To find which of 12 films with (0001) faces has a work function of 3.614 eV within 0.070 eV, I calculated the work function for one candidate at a time with PBEsol in VASP.

Earlier calculations give the following mean nearest-neighbour distances for the candidates:

| candidate | crystal structure | film | mean nearest-neighbour distance (Å) |
|---|---|---|---|
| Mg(0001) | hcp | 20.6 Å | 3.164 |
| Li3Ag(0001) | P6_3/mmc | 9.3 Å | 2.731 |
| MoPb2(0001) | P6_422 | 7.6 Å | 2.763 |
| VSi2(0001) | P6_422 | 10.6 Å | 2.466 |
| Ag(0001) | P6_3/mmc | 4.7 Å | 2.872 |
| Ru3W(0001) | P6_3/mmc | 8.6 Å | 2.554 |
| Ir3W(0001) | P6_3/mmc | 4.4 Å | 2.561 |
| Co3Rh2(0001) | – | 10 Å, Rh at the surface | 2.441 |
| ReW3(0001) | R-3m | 3.6 Å | 2.447 |
| MoSi2(0001) | P6_222 | 6.6 Å | 2.513 |
| Mg3Sn(0001) | P6_3/mmc | 12.9 Å | 3.095 |
| In2Pt3(0001) | P6_3/mmc | 20.6 Å | 2.729 |

A rule of thumb from earlier work on films with (0001) faces: where the mean nearest-neighbour distance is larger, the work function is mostly smaller. This guides the choice here.

First up is Ru3W(0001), with a work function of 4.845 eV.

That is too high, so the next candidate should have a larger mean nearest-neighbour distance: Mg3Sn(0001), with 3.095 Å. It gives 3.653 eV.

So this crystal is the one, found after two runs.